This memo records a search among 8 films that contain oxygen for an ionisation energy of 2.88 eV within 0.20 eV, calculating one candidate at a time with PBE in Quantum ESPRESSO. Before these calculations, all structures had been relaxed with r2SCAN. Known band gaps of the candidates, from earlier calculations, are as follows.

| candidate | crystal structure | film | band gap (eV) |
|---|---|---|---|
| SiO2(100) | P4_12_12 | 10.1 Å | 2.52 |
| Sr2PdO3(001) | Immm | 19.1 Å | 0.20 |
| HfSnO4(110) | I4_1md | 9.6 Å | 2.46 |
| Cs2O(11-20) | R-3m | 10.3 Å | 0.78 |
| MgZnO2(11-20) | P-6m2 | 7.0 Å | 1.38 |
| ZrSeO(100) | P4/nmm | 7.3 Å | 1.19 |
| ZrSiGe2O8(100) | Cmmm | 9.3 Å | 1.10 |
| NaNO2(100) | Imm2 | 8.9 Å | 2.25 |

Guide for films that contain oxygen: a larger band gap mostly means a higher ionisation energy, according to earlier results.

First run: HfSnO4(110), giving 7.81 eV. Since the value exceeds the target, Sr2PdO3(001) is chosen next for its smaller band gap of 0.20 eV. Result: 2.74 eV. Sr2PdO3(001) gives 2.74 eV, which meets the target. Search complete.